Zn4SeS3 (Amm2): reaching a target mean nearest-neighbour distance by varying the share of Zn replaced by Mg

For Zn4SeS3 (Amm2), the task is to find the share of Zn replaced by Mg at which the mean nearest-neighbour distance comes to 2.3561 Å, give or take 0.0030 Å. The runs were done with MACE-MPA-0+D3(BJ) in MACE. Keep in mind that we can only run the calculations at 0, 25, 50 and 75 %, so the answer has to be one of those settings.

Starting at 50 %, the value is 2.3886 Å. Too high so far. To see which way the value moves, a second run was made at 75 %, with the result 2.4047 Å. The direction was wrong, so the next setting lies on the other side: 0 %, with the result 2.3452 Å. A linear estimate from the last two runs suggests 14 %. I ran the nearest available setting, 25 %, and got 2.3546 Å. That is within the tolerance, so the search stops here.

Here are the same runs again as a table, in the order they were done.

```
share replaced (%)  mean nearest-neighbour distance (Å)
50                                               2.3886
75                                               2.4047
0                                                2.3452
25                                               2.3546
```